### Choosing the pressure that gives H4C8N (P-1) a wanted lattice parameter c

Using PET-MAD-S 1.6+D3(BJ) in UPET 0.3.1, we look for the pressure that brings the lattice parameter c of H4C8N (P-1) to 8.96 Å, within 0.01 Å. What we have to work with is a fixed set of settings, namely 0, 0.5, 1, 1.5 and 2 GPa.

The first run is at 0 GPa, and it comes out at 9.01 Å. What we have so far is too high. Physics helps here: pressure usually shortens the lattice parameters. Following that, the next setting is 0.5 GPa, and it gives 8.96 Å. So we have hit the target of 8.96 Å within the tolerance, and it took two runs in total.